Suppose we want a crystal with a minimum direct gap of 2.787 eV, give or take 0.090 eV, among 14 crystals that contain tantalum. We calculate the minimum direct gap of the candidates one by one with WC, using FLEUR MaX-R8.1. Keep in mind that a different method, PBEsol, was used to relax the crystal structures before these calculations were done.

Here are the candidates with their mean atomic mass, which is known in advance.

```
candidate	structure	mean atomic mass (u)
Sr2TaAlO6	Fm-3m	47.92
Cs2TaNbO6	Fm-3m	63.57
ScTaO4	Cmmm	48.32
TaCu3Te4	P-43m	110.25
ScTaO4	P-4m2	48.32
TaCu3S4	P-43m	62.48
Ta2Cd2O7	Fd-3m	63.52
Rb2TaNbO6	P4/mmm	54.08
KCaZrTaO6	F-43m	44.73
TaPb2BiO6	C2/m	90.03
Ba2TaAlO6	Fm-3m	57.86
Ba2TaBiO6	C2/m	76.06
Sr2TaGaO6	I4/m	52.19
TaAlFe2	Heusler	79.91
```

A useful guide here comes from earlier results for crystals that contain tantalum. In these, a higher mean atomic mass is mostly found together with a smaller minimum direct gap, and we chose candidates accordingly. The first candidate is ScTaO4 (Cmmm), and its minimum direct gap comes out as 2.597 eV. We need to bring the value up, so the next crystal should have a lower mean atomic mass. We pick KCaZrTaO6 (44.73 u) and get 2.728 eV. This crystal fulfils the target of 2.787 eV. It is the one we were looking for, found after two runs.